This section looks for the biaxial strain in the (001) plane at which MgPb2TeO6 (Fm-3m) has a maximum zone-centre phonon frequency without LO shift of 778.98 cm⁻¹. A deviation of 1.00 cm⁻¹ is allowed. The calculations use r2SCAN in the unnamed plane-wave code. Results can be computed for -0.75, 0, +0.75 and +1.5 %, but not for any other setting.

I started at +0.75 %. This gives 763.03 cm⁻¹.

This is too low. One result is not enough to tell which way to change the setting. I therefore tried −0.75 %, which gives 778.68 cm⁻¹. The result matches 778.98 cm⁻¹ within the tolerance. So the search stops after two runs.